**Finding a crystal with a chosen electron affinity among sheets that contain silicon**

Using HSE06@PBE in GPAW, we calculate the electron affinity of 8 sheets that contain silicon, one at a time, until we find one at 2.9 eV within 0.1 eV. The structures used here come from an earlier relaxation with PBE+D3(BJ). For each candidate, the band gap is already known from earlier calculations. The values are collected in the following table.

```
candidate	form	band gap (eV)
SiS2	2 layers	4.280
SiP	2 layers	2.112
SiSn3S8	2 layers	1.991
SiGe5P6	2 layers	1.344
SiGe2P3	single layer	2.461
SiGeP2	single layer	2.386
Hg2SiO4	2 layers	4.255
Si2CO2	2 layers	3.954
```

Earlier results show that, for sheets that contain silicon, the electron affinity is mostly smaller where the band gap is larger. This is the rule we use to pick candidates.

The search opens with SiSn3S8, whose calculated electron affinity is 5.1 eV. We are too high, which points to a crystal with a larger band gap. With 4.255 eV, Hg2SiO4 fits, and it gives 3.7 eV. Too high. The next candidate should have a larger band gap, so we pick SiS2, with 4.280 eV, and get 2.9 eV. This is the crystal we were looking for.